# Search among crystals of space group C2/m for a target Young's modulus

This search covers 11 crystals of space group C2/m. It looks for a Young's modulus of 164 GPa, within 5 GPa. Each run is an r2SCAN+D3(BJ) calculation in the unnamed code for a single candidate.

The following table gives the volume per atom of the candidates. These values come from earlier calculations.

| candidate | volume per atom (Å³) |
|---|---|
| Hg3Sb2S2Cl8 | 26.59 |
| MgCdCl4 | 23.51 |
| Al2Ga3InN6 | 9.50 |
| HfPtS4 | 20.86 |
| La2AlGaO6 | 11.23 |
| P2Te3 | 25.84 |
| BiAsTe3 | 32.01 |
| SbAsTe3 | 30.67 |
| ZrHf2Se2S4 | 23.57 |
| MgZnH4O4 | 7.86 |
| Hg3Bi2S2Cl8 | 26.66 |

Among crystals of space group C2/m, a larger volume per atom mostly goes with a lower Young's modulus. Earlier results show this. The search uses it as a guide. First, Hg3Bi2S2Cl8 is tried. Its Young's modulus is 31 GPa. The result falls short. The search moves to a smaller volume per atom. The candidate is La2AlGaO6, at 11.23 Å³. The result is 164 GPa. This crystal is the one sought. The search ends after two runs.